Among 13 crystals that contain phosphorus, we searched for one with a volume per atom of 23.9 Å³, within 0.5 Å³, calculating the volume per atom with PET-MAD-S 1.6 in UPET 0.3.1 for one candidate at a time. The mean atomic mass, already known for every candidate, is listed in the following table.

| candidate | structure | mean atomic mass (u) |
|---|---|---|
| LaRu2P2 | I4/mmm | 81 |
| Y2PBrCl2 | Pmmm | 60 |
| In4SbAsP2 | R3m | 90 |
| Al6AsP5 | Pmm2 | 33 |
| ZnPbSbP | Pmm2 | 106 |
| GaIn3P4 | Pmm2 | 67 |
| CuP2 | P2_1/c | 42 |
| Na3Sc3Ag6As4P2 | P321 | 67 |
| RbCaInP2 | P-4m2 | 60 |
| AlGa2InP4 | Cm | 51 |
| Ga5SbP4 | Imm2 | 59 |
| AlGa3PN3 | Cm | 39 |
| Ga2InAs2P | P3m1 | 73 |

The selection relied on a trend observed earlier for crystals that contain phosphorus: where the mean atomic mass was higher, the volume per atom was mostly larger as well.

The search started with In4SbAsP2 and obtained 28.5 Å³. The value lay above the target, and the search moved to a lower mean atomic mass. The candidate Ga2InAs2P, with a mean atomic mass of 73 u, gave 23.8 Å³. The result met the target of 23.9 Å³ within the tolerance, and this crystal was taken as the one sought.